Here the target is an electron affinity of 4.028 eV, within 0.200 eV. There are 8 films that contain oxygen to choose from. We work through them one at a time with vdW-DF2 in SIESTA 5.4.2. The structures were relaxed beforehand with PBE. Earlier calculations give the band gap of each candidate. They are listed below.

```
candidate       crystal structure    film  band gap (eV)
TiVO4(010)                   Cmmm   6.6 Å            0.2
TiGeO4(010)                  Cmmm   9.8 Å            0.6
MgTi2O5(001)                 Cmcm  15.2 Å            2.1
KCaCO3F(11-20)              P-6m2   5.2 Å            3.9
SiGeO4(110)                C222_1   5.1 Å            4.1
GeSnO4(010)                  Cmmm   6.6 Å            1.1
BaSeO4(100)                  Pnma  13.7 Å            3.3
LiNbO3(10-11)                 R-3   8.7 Å            3.6
```

Among films that contain oxygen, a larger band gap mostly goes with a smaller electron affinity. We use this to choose the next candidate. GeSnO4(010) comes first. Its electron affinity is 6.784 eV. That is too high. So we pick a crystal with a larger band gap: BaSeO4(100), whose band gap is 3.3 eV. It gives 2.430 eV. A straight line through the last two results puts the target at a band gap of about 2.5 eV. Of the candidates left, MgTi2O5(001) comes nearest, at 2.1 eV, and it gave 4.137 eV. The search ends here. This crystal is the one.